Among 14 crystals of the CsCl type, one is sought with a density of 12.75 g/cm³, within 0.30 g/cm³. Since each density must be calculated with PBEsol in GPAW, the candidates are taken one by one.

The candidates and their known mean atomic mass are as follows.

```
candidate  mean atomic mass (u)
YCu                        76.2
CuPd                       85.0
MnAu                      126.0
PbTe                      167.4
TiRh                       75.4
AlPt                      111.0
AlCu                       45.3
MnRh                       78.9
AlO                        21.5
TaRu                      141.0
CuO                        39.8
BAs                        42.9
NbRu                       97.0
CsI                       129.9
```

For crystals of the CsCl type, earlier results indicate that a higher mean atomic mass mostly goes with a higher density, and the choice of candidates is guided by this. The calculation for TaRu, the first candidate, yields 15.10 g/cm³. The result exceeds the target. The next candidate therefore has a lower mean atomic mass: AlPt (111.0 u), which gives 12.84 g/cm³. Since this is within the tolerance, this crystal is the one that was looked for.